## Search for a target minimum direct gap among crystals of three elements

Among 11 crystals of three elements, one with a minimum direct gap of 0.434 eV within 0.100 eV is sought. Candidates are calculated one after another using OFR2 in VASP. Before these calculations, the structures had been relaxed using r2SCAN.

Already known for all candidates is the mean atomic mass, shown in the table below.

| candidate | mean atomic mass (u) |
|---|---|
| NbGaO4 (C2/m) | 38 |
| NaInS2 (I-42d) | 50 |
| MgZn2O3 (P3m1) | 34 |
| Zn2Cd3Te5 (R3m) | 111 |
| InAgS2 (I-42d) | 72 |
| ZnGa2O4 (spinel) | 38 |
| Ga3In2P5 (R3m) | 59 |
| Lu2SnTe (I-42d) | 149 |
| CdCN2 (R-3m) | 38 |
| GaSbO4 (C2/m) | 43 |
| Ge4PbO9 (C2) | 46 |

Among crystals of three elements, a higher mean atomic mass has in earlier results mostly gone together with a smaller minimum direct gap, and the selection follows this relation.

The initial calculation, for Zn2Cd3Te5, yields 0.887 eV. A result above the target calls for a crystal with a higher mean atomic mass. The next candidate, Lu2SnTe (149 u), gives 0.484 eV. With its result inside the tolerance, this crystal is the one sought, and no further candidates are examined.